The question was which of 12 crystals of space group I4_1/amd that contain sulfur has a mean nearest-neighbour distance of 2.021 Å, within 0.020 Å. We calculated the mean nearest-neighbour distance for one candidate at a time with PBEsol in VASP 6.6.1. The candidates and their already known mean atomic masses were as follows.

\begin{tabular}{lr}
\hline
candidate & mean atomic mass (u) \\
\hline
EuVS4 & 55 \\
CaCrS4 & 37 \\
HfSiS4 & 56 \\
AgSbS2 & 73 \\
AgBiS2 & 95 \\
ZrS2 & 52 \\
HfTiS4 & 59 \\
ZrSiS4 & 41 \\
LuVS4 & 59 \\
LiFeS2 & 32 \\
LiInS2 & 46 \\
NbBS4 & 39 \\
\hline
\end{tabular}

Earlier results had shown that, for crystals of space group I4_1/amd that contain sulfur, the mean atomic mass and mean nearest-neighbour distance mostly rise together, a higher mean atomic mass going with a larger mean nearest-neighbour distance. This informed the choice.

For AgBiS2, the first candidate, the result was 2.767 Å.

Since the result was too high, we chose NbBS4, with a lower mean atomic mass (39 u). Its result was 2.009 Å.

So this was the crystal in question, found after two runs.